**Screening crystals of space group P6/mmm for a target basal-plane phonon-limited resistivity at 300 K**

The task is to find, among 9 crystals of space group P6/mmm, a crystal with a basal-plane phonon-limited resistivity at 300 K of 78 μΩ cm. The tolerance is 2 μΩ cm. The calculations use PBEsol in the unnamed code, one candidate at a time.

The table below gives the Drude plasma energy for each candidate. These values come from earlier calculations.

| candidate | Drude plasma energy (eV) |
|---|---|
| TaB2 | 9.227 |
| VB2 | 6.168 |
| Cu2Mo | 5.358 |
| YB2 | 5.289 |
| NbB2 | 8.505 |
| LaRh3B2 | 5.209 |
| BaLi5 | 3.404 |
| LaCu2 | 5.243 |
| Hf | 4.051 |

Among crystals of space group P6/mmm, a higher Drude plasma energy mostly goes with a lower basal-plane phonon-limited resistivity at 300 K. Earlier results show this. We use it to choose the next candidate.

The first candidate is LaCu2. Its basal-plane phonon-limited resistivity at 300 K comes out at 16 μΩ cm.

This is below the target. A lower Drude plasma energy should help. BaLi5 has a Drude plasma energy of 3.404 eV, and its result is 78 μΩ cm.

The result lies within the tolerance. So this is the crystal sought.